We want the pressure at which the lattice parameter a of Mg2Zn3O5 (I-4m2) reaches 3.239 Å, within 0.004 Å. PBE calculations in VASP 6.6.1 answer this. Our data set gives results at 0, 3, 6 and 12 GPa only.

The search starts at 0 GPa, with a result of 3.283 Å. Here pressure usually shortens the lattice parameters. Our result is too high, so 6 GPa is the sensible next step. It yields 3.240 Å. That is close enough to 3.239 Å, and we stop here after two runs.